## Screening crystals of three elements by minimum direct gap

Which of 10 crystals of three elements has a minimum direct gap of 1.84 eV, within 0.10 eV? Candidates are calculated one by one with r2SCAN in VASP 6.6.1. All structures were relaxed with PBE before these calculations. Mean atomic mass, already available, per candidate:

\begin{tabular}{lr}
\hline
candidate & mean atomic mass (u) \\
\hline
HfSn3S8 (R-3m) & 66 \\
K5Br4Cl (I4/mmm) & 55 \\
ScInS3 (Cm) & 51 \\
SnCO4 (I-4) & 32 \\
YInN2 (R-3m) & 58 \\
Sc2AlN3 (P-3m1) & 26 \\
LaScO3 (C2/m) & 46 \\
AlB6Sb7 (R3) & 67 \\
HfSiC2 (P6\_3mc) & 58 \\
Hf2GeN4 (P2\_1/m) & 69 \\
\hline
\end{tabular}

Earlier results for crystals of three elements show that a higher mean atomic mass mostly comes with a smaller minimum direct gap. This guides the choice of candidate. The first crystal calculated is LaScO3, with a minimum direct gap of 4.33 eV. This is too high, so a crystal with a higher mean atomic mass comes next: AlB6Sb7, whose mean atomic mass is 67 u. It gives 1.94 eV. Match found after two runs: this is the crystal that was sought.